For NbMo5 (Cmmm), the biaxial strain in the (001) plane is varied until the volume per atom comes to 16.34 Å³ within 0.03 Å³. Method: PET-MAD-S 1.6, program: UPET. Only the settings -1, 0, +1 and +2 % are available for calculation.

The search begins at 0 %, which gives 16.13 Å³.

Because stretching a crystal usually gives it more volume, and the value obtained so far is too low, the search was moved to +1 %. This run gave 16.32 Å³. This meets the target of 16.34 Å³ within the tolerance. No further runs were made.